Calculations with PBEsol in Quantum ESPRESSO 7.5 are used to find, among 13 crystals that contain strontium, a crystal whose volume per atom equals 10.981 Å³ to within 0.400 Å³. Only one candidate is calculated at a time. The candidates are listed below together with their mean atomic masses, which are known in advance.

| candidate | mean atomic mass (u) |
|---|---|
| Sr2HN (P-3m1) | 48 |
| SrZn5 (P6/mmm) | 69 |
| SrAg4P2 (R-3m) | 83 |
| SrAg2As2 (P4/nmm) | 91 |
| Sr2CuO3 (Immm) | 48 |
| Ba2SrTi3O9 (Pm) | 43 |
| BaSrTi2O6 (Pm) | 42 |
| Sr2TiFeO6 (Fm-3m) | 37 |
| SrTi2PbO6 (P4mm) | 49 |
| SrZnPF (P4/nmm) | 51 |
| Sr2ZrNbO6 (P4/mmm) | 46 |
| Sr2TiTaO6 (P4/mmm) | 50 |
| CsSr2AsCl2 (P-6m2) | 76 |

For crystals that contain strontium, a higher mean atomic mass has been found in earlier results to go mostly with a larger volume per atom, and the selection was guided accordingly. The search is started with SrAg4P2, which gives 19.043 Å³. This result is too high, so a crystal with a lower mean atomic mass is taken next: SrZnPF, with a mean atomic mass of 51 u. It gives 17.612 Å³. Since the value is too high, the search moves to a lower mean atomic mass. For BaSrTi2O6, with 42 u, 12.279 Å³ is obtained. A crystal with a lower mean atomic mass is required because the result lies above the target. Sr2TiFeO6, with a mean atomic mass of 37 u, is calculated next and gives 11.059 Å³. As this value lies within the tolerance of the target, the search among the crystals was concluded with this candidate.